Target: a band gap of 2.18 eV, within 0.20 eV. Candidates: 11 crystals of three elements. I calculate them one by one with r2SCAN, in the unnamed code. The shortest interatomic distance of every candidate is already known from earlier calculations. I list them here.

| candidate | shortest distance (Å) |
|---|---|
| CsSrF3 (cubic perovskite) | 2.38 |
| LaAlO3 (R-3c) | 1.90 |
| PbTiO3 (P4mm) | 1.74 |
| NaNbO3 (cubic perovskite) | 1.97 |
| LiNbO3 (R3c) | 1.88 |
| Sr3BiN (Pm-3m) | 2.61 |
| CuInS2 (chalcopyrite) | 2.31 |
| CsGeBr3 (cubic perovskite) | 2.77 |
| TlCdBr3 (cubic perovskite) | 2.73 |
| CsHS (I4/m) | 1.35 |
| Ba2MgH6 (P-3m1) | 1.97 |

For crystals of three elements, I know from earlier results that the band gap is mostly smaller when the shortest interatomic distance is larger. I pick candidates accordingly. CsHS comes first. It gives 3.89 eV. Too high. Moving to a larger shortest interatomic distance, the next choice is LiNbO3 (1.88 Å), which yields 4.01 eV. LiNbO3 went the wrong way, contrary to the rule of thumb. The shortest interatomic distance does not decide everything. The search goes on. Since the result exceeds the target, the next candidate has a larger shortest interatomic distance. We take CuInS2 (2.31 Å) and find 0.36 eV. That is below the target. Next is LaAlO3, with a smaller shortest interatomic distance of 1.90 Å. Result: 4.39 eV. That is above the target. Next is NaNbO3, with a larger shortest interatomic distance of 1.97 Å. Result: 2.09 eV. This crystal meets the target. Done after five runs.